Screening crystals of space group P4/mmm for a target basal-plane phonon-limited resistivity at 300 K

This entry follows a search through 10 crystals of space group P4/mmm for a basal-plane phonon-limited resistivity at 300 K of 10.28 μΩ cm, within 2.00 μΩ cm. Each candidate is calculated in turn with PBEsol, using the unnamed plane-wave code.

Here is the Drude plasma energy for each candidate, taken from earlier calculations.

| candidate | Drude plasma energy (eV) |
|---|---|
| Nb3AlRu2 | 4.357 |
| HfTiGe2 | 2.477 |
| AlCu3 | 8.778 |
| Sc2ZnGa | 3.730 |
| Al3NiRu2 | 5.392 |
| CuW | 7.359 |
| TaNbMo2 | 8.110 |
| NiAuSn4 | 6.621 |
| AlGaCo2 | 4.056 |
| HfNbSi2 | 4.410 |

Among crystals of space group P4/mmm, a higher Drude plasma energy has mostly gone with a lower basal-plane phonon-limited resistivity at 300 K in earlier results, and the search uses that as a guide.

We start with TaNbMo2, which gives 4.40 μΩ cm.

The result is below the target, so the next candidate should have a lower Drude plasma energy. CuW, with 7.359 eV, comes out at 10.05 μΩ cm.

That fits, so the search stops with this crystal.